The density of states near the Fermi level of films that contain tantalum and a search for a target value

Which of 15 films that contain tantalum has a density of states near the Fermi level of 0.44 states/eV per atom, within 0.03 states/eV per atom? We calculate the density of states near the Fermi level with PBE in the unnamed code, one candidate at a time.

Here is the mean nearest-neighbour distance of each candidate, as found in earlier calculations.

<table>
<tr><th>candidate</th><th>crystal structure</th><th>film</th><th>mean nearest-neighbour distance (Å)</th></tr>
<tr><td>HfTaNb2C3(11-20)</td><td>R3m</td><td>7.9 Å</td><td>2.129</td></tr>
<tr><td>TaWSi2Ge2(100)</td><td>C2/m</td><td>16.4 Å</td><td>2.654</td></tr>
<tr><td>TaMoCN(11-20)</td><td>P3m1</td><td>5.9 Å</td><td>2.073</td></tr>
<tr><td>ScTaFeCo(110)</td><td>P4mm</td><td>6.5 Å</td><td>2.554</td></tr>
<tr><td>HfTa2Mo2C5(110)</td><td>C2/m</td><td>11.9 Å</td><td>2.098</td></tr>
<tr><td>Ta4NbC5(100)</td><td>C2/m</td><td>13.7 Å</td><td>2.140</td></tr>
<tr><td>TaW(010)</td><td>Cmmm</td><td>11.6 Å</td><td>2.758</td></tr>
<tr><td>Ta3Nb2Si10(0001)</td><td>–</td><td>11 Å, Nb at the surface</td><td>2.585</td></tr>
<tr><td>Ta5W2N7(11-20)</td><td>–</td><td>10 Å, W at the surface</td><td>2.162</td></tr>
<tr><td>TaW2Mo4(001)</td><td>–</td><td>10 Å, Ta at the surface</td><td>2.663</td></tr>
<tr><td>LiZrTa(10-10)</td><td>P6_3/mmc</td><td>8.2 Å</td><td>2.688</td></tr>
<tr><td>TaIr3(111)</td><td>Cu3Au type</td><td>4.5 Å</td><td>2.606</td></tr>
<tr><td>Ta5V2N7(11-20)</td><td>–</td><td>10 Å, V at the surface</td><td>2.136</td></tr>
<tr><td>TaMn(100)</td><td>Cmmm</td><td>11.1 Å</td><td>2.547</td></tr>
<tr><td>Ti3Ta2Mo5(010)</td><td>–</td><td>12 Å, Ta at the surface</td><td>2.680</td></tr>
</table>

Earlier results for films that contain tantalum show that those with a larger mean nearest-neighbour distance mostly have a higher density of states near the Fermi level. We use this to guide the choice. First up is TaW2Mo4(001), with a density of states near the Fermi level of 0.87 states/eV per atom. Too high. The next candidate should have a smaller mean nearest-neighbour distance. We choose Ta4NbC5(100), whose mean nearest-neighbour distance is 2.140 Å, and get 0.29 states/eV per atom. That is too low. So next we pick a crystal with a larger mean nearest-neighbour distance: TaMn(100), at 2.547 Å. It gives 0.80 states/eV per atom. The result is too high. We move to a smaller mean nearest-neighbour distance and take Ta5W2N7(11-20) (2.162 Å). It gives 0.41 states/eV per atom. That is close enough to 0.44 states/eV per atom. This crystal is the one we wanted.